Using VASP 6.6.1 with PBE, runs at several values of the biaxial strain in the (010) plane are made until the density of LuTiClO3 (C2/m) is within 0.01 g/cm³ of 5.87 g/cm³. Runs are available only at the following settings: -1.6, -0.8, 0, +0.8 and +1.6 %.

The search starts at −1.6 %, which gives 5.89 g/cm³. At this point the value is too high. We know that stretching a crystal usually lowers its density. Following that, the next choice is −0.8 %, and the result is 5.83 g/cm³. The search ends without a match. Settings −1.6 % and −0.8 % are neighbours, and the target of 5.87 g/cm³ falls between their results, yet both miss the tolerance. The nearer one is −1.6 %, which gives 5.89 g/cm³. Drawing a straight line between the two results puts 5.87 g/cm³ at roughly −1.33 %.